To find the strain along [1-100] under uniaxial stress at which the band gap of Sc2Ge2Te5 (P-3m1) is 1.598 eV, within 0.007 eV, I ran a series of calculations with PBEsol0 in VASP. Before these calculations, the structures were relaxed with rev-vdW-DF2. Bear in mind that the calculations can be set up at 0, +1, +2 and +3 % and at no other settings.

At 0 %, the first calculation came out at 1.660 eV.

Since the starting run sat at the extreme end of the range and its result was already too high, the search could only move the other way. I tried +2 % next and got 1.597 eV.

Since this lies within the tolerance, the search was complete after two runs.